We seek the pressure at which ZrTiGe2O6 (Pmm2) attains a band gap of 1.33 eV, within 0.01 eV, using PBEsol calculations in GPAW 26.7.0. Calculations are, however, available only at 0, 3, 6 and 12 GPa, so the answer must be drawn from these settings alone.

The calculation at 0 GPa returns 1.46 eV. 6 GPa is taken next, because the first run, made at the outermost setting, returned a value that was too high and so left only one direction open. The value at 6 GPa is 1.39 eV.

A linear estimate from the last two points places the target near 11.1 GPa, so the next run is at 12 GPa, the closest setting available. It gives 1.33 eV. The result lies within the tolerance, so no further runs are needed.

The calculations just described are summarised, run by run and in the order performed, in the following table.

| pressure (GPa) | band gap (eV) |
|---|---|
| 0 | 1.46 |
| 6 | 1.39 |
| 12 | 1.33 |